I looked for a crystal with a density of 2.25 g/cm³, within 0.20 g/cm³, among 14 crystals that contain oxygen, working through them one at a time with PBE in SIESTA.

Below is a table of the candidates with their mean atomic mass, known in advance.

| candidate | mean atomic mass (u) |
|---|---|
| BaRu2PbO6 (P4/nbm) | 64.27 |
| CaTaNbO6 (F-43m) | 45.55 |
| ScBiO3 (R3c) | 60.39 |
| KSnO3 (P4mm) | 41.16 |
| ZrO2 (P2_1/c) | 41.07 |
| Si2Sb2O (I4/mmm) | 63.14 |
| Na2Mg2CO (R3m) | 20.43 |
| HfTi3O8 (Cmmm) | 37.51 |
| ZrTi2GeO8 (Imm2) | 32.30 |
| Sr2ScNbO6 (Amm2) | 40.91 |
| Li5SbO5 (C2/m) | 21.50 |
| TiO2 (P3_121) | 26.62 |
| HfSn2Pb3O9 (P4/mmm) | 78.77 |
| Ba2CaMoO6 (Fm-3m) | 50.67 |

Earlier results for crystals that contain oxygen show that those with a higher mean atomic mass mostly have a higher density, and I used this to guide the choice.

My first choice was Si2Sb2O, and its density turned out to be 3.78 g/cm³. This was too high, which called for a lower mean atomic mass. I chose Ba2CaMoO6 at 50.67 u, and the result was 5.57 g/cm³. The result for Ba2CaMoO6 moved away from the target, against the rule of thumb, so the mean atomic mass is clearly not all that counts. I carried on with the search from there. Since the result was above the target, I moved to Li5SbO5, with a lower mean atomic mass of 21.50 u, and got 3.47 g/cm³. Being too high, the result pointed to a crystal with a lower mean atomic mass. That was Na2Mg2CO, at 20.43 u, with a result of 2.12 g/cm³. This is therefore the crystal the search was meant to find, reached after four runs.